# Search over pressure for a given change in volume per atom of Mg (hcp)

The aim is to find the pressure at which the change in volume per atom of Mg (hcp) reaches −14.382 %, within 0.500 %. This is determined from PBEsol calculations in the unnamed code. Only the following settings can be computed: 2, 4, 6 and 8 GPa.

A first run at 2 GPa yields −4.755 %. The first run used the setting at one end of the range. Its value was too high. Only settings on one side are left, so 4 GPa is next. It gives −8.589 %.

The previous step did not go far enough, so 8 GPa is tried next, with the result −14.556 %. This is within the tolerance, and the search ends here. From interpolation between the calculated points, −14.382 % corresponds to roughly 7.88 GPa.

For reference, all runs are tabulated below in the order of execution.

```json
[
  {"pressure (GPa)": 2, "change in volume (%)": -4.755},
  {"pressure (GPa)": 4, "change in volume (%)": -8.589},
  {"pressure (GPa)": 8, "change in volume (%)": -14.556}
]
```